This section finds the pressure at which MnCo2Si (Heusler) has a volume per atom of 10.535 Å³, within 0.020 Å³. The runs use PBEsol in GPAW. The calculations cover only the settings 0, 2.5, 5 and 7.5 GPa.

The first setting is 2.5 GPa. It gives 10.732 Å³. So far the value is too high. It is known that pressure lowers the volume per atom. The search therefore moves to 7.5 GPa, which gives 10.534 Å³. This meets the target of 10.535 Å³ within the tolerance. The search is complete. Interpolating between the runs gives about 7.47 GPa for exactly 10.535 Å³.